Search of crystals that contain platinum for a target density

This memo records a search among 10 crystals that contain platinum for a density of 15.58 g/cm³ within 0.30 g/cm³, calculating one candidate at a time with PBE in VASP.

For guidance, the already known mean atomic mass of the candidates is tabulated below.

\begin{tabular}{lr}
\hline
candidate & mean atomic mass (u) \\
\hline
CoNi2Cu4Pt (P4mm) & 78.2 \\
Sc2PdPt (Heusler) & 97.9 \\
PtSi (NiAs type) & 111.6 \\
FePt9 (P-6m2) & 181.2 \\
NiPtW2 (C2/m) & 155.4 \\
Fe2Ni3Pt3 (Cmmm) & 109.1 \\
Ti2Ni3PtSi2 (Pm) & 65.4 \\
Cu3Pt2 (I4/mmm) & 116.2 \\
TaPt2Si (Pmc2\_1) & 149.8 \\
InPt6As (P4/mmm) & 170.0 \\
\hline
\end{tabular}

The choice of candidate follows a trend seen in earlier results for crystals that contain platinum. There, a higher mean atomic mass mostly comes with a higher density. The first candidate is Sc2PdPt, with a density of 8.98 g/cm³. The last value is too low. Moving to a higher mean atomic mass, the next candidate is NiPtW2, with 155.4 u. It gives 17.44 g/cm³. By a linear estimate from the last two results, the target lies at a mean atomic mass near 142.8 u. TaPt2Si, at 149.8 u, is the closest remaining candidate and gives 15.60 g/cm³. The target of 15.58 g/cm³ is met by this crystal, and the search stops here.